The search looked for a Debye temperature of 176 K, within 10 K, among 10 crystals that contain lithium. Each candidate was calculated in turn in UPET at the PET-OMAD-S level.

For all candidates, the mean atomic mass was known beforehand:

| candidate | structure | mean atomic mass (u) |
|---|---|---|
| NaLi4Ag3S4 | P-43m | 41.9 |
| NaLiNb2O6 | R3 | 31.2 |
| Li4Zn4As3P | P-43m | 45.4 |
| LiScTe4 | P2_1/c | 93.7 |
| LiGaInPt | F-43m | 96.6 |
| Na7LiS4 | P-43m | 24.7 |
| Li4Zn3CdAs4 | P-43m | 53.0 |
| NaLiGe2 | C2 | 43.8 |
| LiMg | WC type | 15.6 |
| Li7BiO6 | R3 | 25.3 |

For crystals that contain lithium, earlier results indicated that the Debye temperature was mostly lower where the mean atomic mass was higher. This rule guided the search.

Na7LiS4 was calculated first. Its Debye temperature was 344 K. Too high. The search moved to a higher mean atomic mass and chose Li4Zn3CdAs4, at 53.0 u, which gave 351 K. The result for Li4Zn3CdAs4 moved away from the target, against the rule of thumb, so the mean atomic mass was not all that counted. Since the value exceeded the target, the next candidate was LiScTe4, with a higher mean atomic mass of 93.7 u. Its result was 189 K. Since the value exceeded the target, the next candidate was LiGaInPt, with a higher mean atomic mass of 96.6 u. Its result was 181 K. With this result the crystal sought was found, and no further candidates were calculated.